Sought: the pressure that brings the volume per atom of Cd3BiAs2N (P-6m2) to 25.34 Å³, within 0.10 Å³. Each run uses r2SCAN in VASP. Runs are restricted to 0, 1.5, 3, 4.5 and 6 GPa, and the search is confined to these settings.

The first run, at 0 GPa, gives 26.49 Å³. It is known that pressure lowers the volume per atom. Because the current value is too high, the next run used 1.5 GPa and obtained 25.86 Å³. Drawing a straight line through the last two results puts the target near 2.7 GPa. The run at 3 GPa, the nearest setting, gives 25.30 Å³. Since the result is within the tolerance, the search ends.